Sought: the share of B replaced by Si at which BN (sheet) has a gap between filled and empty levels of 1.326 eV, within 0.020 eV. Calculations with LDA in CP2K. Prior structure relaxation: r2SCAN. Only the settings 0, 6.25, 11.11 and 25 % are available for runs.

Run 1 at 6.25 %: 1.365 eV. Too high. One run does not show which way to go, so a second run at 0 %: 4.567 eV. Wrong way. Run at 25 % on the opposite side gives 0.669 eV. Since the target falls between the runs at 6.25 % and 25 %, 11.11 % is next. It gives 1.324 eV. The search is complete after four runs, as this result lies within tolerance. Interpolation between runs puts exactly 1.326 eV at about 10.87 %.